The question addressed here is at which share of Te replaced by Se the density of AlAgTe2 (I-42d) comes to 5.03 g/cm³ within 0.02 g/cm³. Calculations with PET-MAD-S 1.6+D3(BJ) in UPET provide the answer. Calculations are available only at the settings 0, 50, 75 and 100 %.

The search begins at 0 %, where the result is 5.38 g/cm³.

The value from the first run, made at the end of the available range, is too high. The search accordingly moves to the settings that remain on one side, beginning with 75 %, which gives 5.15 g/cm³.

The direction was correct but the change too small. A run further on, at 100 %, yields 5.03 g/cm³.

The result therefore matches the target of 5.03 g/cm³ within the tolerance, and no further runs are needed.

The runs described above are listed below in the order in which they were performed.

| share replaced (%) | density (g/cm³) |
|---|---|
| 0 | 5.38 |
| 75 | 5.15 |
| 100 | 5.03 |